**Screening crystals of space group Cm that contain oxygen for a given effective electron mass**

This section looks for an effective electron mass of 2.37 mₑ, within 0.04 mₑ, among 16 crystals of space group Cm that contain oxygen. We compute the effective electron mass of each candidate separately, with r2SCAN in VASP. Earlier calculations provide the band gap for each candidate, as listed in the table.

| candidate | band gap (eV) |
|---|---|
| Y3ScZrHfO10 | 4.9 |
| Zn2Al3GaO8 | 2.9 |
| MgZnSi2O6 | 2.5 |
| ScGa3O6 | 3.5 |
| MgZnSi2GeO8 | 3.1 |
| HfAl4Si2GeO14 | 4.7 |
| Sc4HfSi2GeO14 | 5.0 |
| Mg3Zn3Cd2O8 | 1.0 |
| La4SeS3O4 | 1.5 |
| BaSr3Sn2O8 | 3.5 |
| NbVMoO8 | 1.3 |
| Zn3CdO4 | 0.8 |
| Ga2Cd3SnO8 | 0.6 |
| HfGa4Si2GeO14 | 3.6 |
| MgZn2O3 | 2.0 |
| Al2Ga2SiO8 | 4.1 |

In earlier results for crystals of space group Cm that contain oxygen, the band gap and the effective electron mass mostly rise together. A larger band gap thus points to a larger effective electron mass. This guides the choice.

For Al2Ga2SiO8, the first candidate, the effective electron mass is 0.38 mₑ.

Too low. The next candidate should have a larger band gap. Sc4HfSi2GeO14, at 5.0 eV, gives 2.36 mₑ.

This is the crystal that was sought.